This search finds the biaxial strain in the (001) plane for which Mg3BN3 (P4/mmm) reaches a phonon-limited electron mobility at 300 K normal to the strained plane of 99 cm²/(V s), with a tolerance of 1 cm²/(V s). Runs use r2SCAN in VASP. Mobilities combine HSE06 bands (VASP) with GGA electron–phonon couplings (Quantum ESPRESSO). Runs are possible only at -2, -1, 0 and +1 %.

A first calculation at 0 % yields 104 cm²/(V s).

The result exceeds the target. A second run at -2 %, to find the direction, gives 115 cm²/(V s).

A straight line through the last two runs reaches the target near +0.9 %. The nearest available setting, +1 %, gives 99 cm²/(V s).

The target is met within the tolerance, which ends the search.